## Selection from crystals with the fluorite structure by phonon-limited resistivity at 300 K

For 10 crystals with the fluorite structure, the aim was to find one with a phonon-limited resistivity at 300 K of 14.30 μΩ cm, within 0.50 μΩ cm. The phonon-limited resistivity at 300 K was obtained one candidate at a time, with r2SCAN in the unnamed code. The Drude plasma energy of each candidate is known from earlier calculations and is listed below.

| candidate | Drude plasma energy (eV) |
|---|---|
| LaH2 | 3.966 |
| NbH2 | 6.065 |
| CoSi2 | 6.546 |
| PtSn2 | 5.894 |
| LuH2 | 5.266 |
| ScH2 | 4.850 |
| VH2 | 5.147 |
| NiSi2 | 5.389 |
| MoH2 | 7.335 |
| ZnIn2 | 8.604 |

The candidates were chosen with the help of earlier results for crystals with the fluorite structure, in which a higher Drude plasma energy mostly goes together with a lower phonon-limited resistivity at 300 K.

The first calculation was done for NbH2 and gave a phonon-limited resistivity at 300 K of 13.22 μΩ cm. Too low a result was obtained, and the next candidate, NiSi2, was picked for its lower Drude plasma energy of 5.389 eV. Its result is 11.58 μΩ cm. The rule of thumb did not hold for NiSi2: its result lies further from the target. So more than the Drude plasma energy counts, and further candidates were calculated. To bring the result up, ScH2 was taken next, as its Drude plasma energy of 4.850 eV is lower. It gave 14.90 μΩ cm. The last two results, joined by a straight line, reach the target at a Drude plasma energy of about 4.947 eV. The candidate nearest to this, VH2 (5.147 eV), gave 14.35 μΩ cm. The tolerance is met, so this is the crystal that was being looked for.